AlAs (wurtzite): lattice parameter c controlled by share of As replaced by P

We sought the share of As replaced by P at which the lattice parameter c of AlAs (wurtzite) reaches 6.376 Å within 0.010 Å, using SevenNet-l3i5 calculations in SevenNet. Calculations are available only at the following settings: 0, 12.5, 50, 87.5 and 100 %.

At 50 %, the calculation gives 6.495 Å.

The result is too high. Because one run does not reveal the trend, a further calculation at 100 % was carried out, giving 6.372 Å.

This lies within the tolerance of the target value, and the search therefore stops here.